Using VASP with r2SCAN, we locate the strain along [0001] under uniaxial stress at which GeSn (wurtzite) reaches a transverse strain of 0.435 % to within 0.040 %. The available settings are limited to -2.4, -1.2, +1.2 and +2.4 %.

A first run at +1.2 % gives a value of −0.183 %.

The current value is too low. Since a crystal that is stretched in one direction usually shrinks across it, the next run uses −1.2 % and gives 0.210 %.

A linear estimate from the last two runs places the target near −2.6 %. We run the closest available setting, −2.4 %, and obtain 0.441 %.

This value is within the tolerance, which ends the search.

The table below lists all runs described above in the order in which we performed them.

| strain (%) | transverse strain (%) |
|---|---|
| 1.2 | −0.183 |
| −1.2 | 0.210 |
| −2.4 | 0.441 |